For Si3GeO8 (C2/m) we are looking for the biaxial strain in the (010) plane that gives a minimum direct gap of 3.47 eV, with a tolerance of 0.01 eV. The calculations use PBE in VASP. The list of possible settings is short: 0, +0.75, +1.5 and +2.25 %. Nothing outside that list can be run.

We begin at 0 %, which gives 3.55 eV.

Since the first run sat at one end of the range and its value was already too high, there is only one direction left to go. So we move to +1.5 %, which gives 3.40 eV.

A straight line through the two most recent points crosses the target at about +0.80 %. Running at the nearest setting, +0.75 %, gives 3.47 eV.

That is within the tolerance, and the search stops after three runs.